Our aim is an in-plane stress of 4.06 GPa for BaSrTi2O6 (P4mm), within 0.40 GPa, by choosing the biaxial strain in the (001) plane. We find the right setting through PBE calculations done with Quantum ESPRESSO. Only the following settings can be computed: -1.6, -0.8, +0.8 and +1.6 %.

A first run at -1.6 % gives a value of -3.78 GPa.
The result is too low. Physics helps with the next choice here: more stretching needs more tensile stress. Following this, we move to -0.8 %, which gives -2.03 GPa.
A linear estimate from the last two runs points to about +1.98 %. The nearest setting we can use is +1.6 %, and it gives 4.18 GPa.
This is within the tolerance, so the search ends here.